### How to pick, from crystals that contain lithium, a crystal with a given band gap

Suppose we need a crystal with a band gap of 5.422 eV, within 0.200 eV, and we have 10 crystals that contain lithium to choose from. The band gap is calculated with PBE0@PBE in GPAW, one candidate at a time. The structures used here were not relaxed with the same method but had been relaxed beforehand with PBE. We already know the mean atomic mass for all candidates, and it is listed below.

```
candidate,structure,mean atomic mass (u)
Li3AlGa2O6,P31m,23.6
K2LiAlF6,Fm-3m,22.6
Li2NbBiO6,R3,41.2
KLi2AgF4,I-4,29.6
LiTlF4,R-3m,47.9
Li2HClO,Pnma,13.3
CsLiTa2O6,R3m,59.8
Li2SnN2,P-3m1,32.1
LiBiO3,R-3,52.8
Li2NbPO6,R3,23.4
```

Earlier work on crystals that contain lithium shows a trend that helps here, since a higher mean atomic mass tends to come with a smaller band gap. Following this trend, we can pick the next candidate more sensibly. The first candidate is LiBiO3, and the calculation gives a band gap of 3.138 eV. This is too low, so we next try a crystal with a lower mean atomic mass: Li2SnN2, whose mean atomic mass is 32.1 u. It gives 3.481 eV. Since the result is too low, the next candidate should have a lower mean atomic mass. K2LiAlF6, at 22.6 u, gives 10.492 eV. Estimate by straight line: mean atomic mass ≈ 29.5 u. Next KLi2AgF4 (29.6 u): 5.414 eV. This crystal therefore meets the target of 5.422 eV within the tolerance, and the search stops after four runs.